The task is to find the biaxial strain in the (0001) plane that brings the strain normal to the plane of MgZn3S4 (P3m1) to 0.941 %, within 0.090 %. Each run is a PET-OMat-S calculation in UPET 0.3.1. Runs are available only at -1.5, -0.75, +0.75 and +1.5 %.

At −0.75 %, the first run yields 0.481 %.

So far the value is too low. We know that a crystal that is stretched in a plane usually gets thinner across it. The search therefore moves to −1.5 %. The result is 0.953 %. This falls within the tolerance. No further runs are needed.